For VBrO (single layer), which biaxial strain in its plane gives a film height of 5.19 Å, to within 0.01 Å? Calculations with PBEsol, run in Quantum ESPRESSO, will tell us. Calculations are possible at 0, +1, +2 and +4 %, but not at any setting in between.

At +4 %, the first calculation gives 5.05 Å. At the extreme setting the value is too low. With no setting further out to try, the search has to continue on the opposite side, and +1 % is the next candidate. Its result is 5.19 Å. This result is close enough to the target, so no further runs are needed.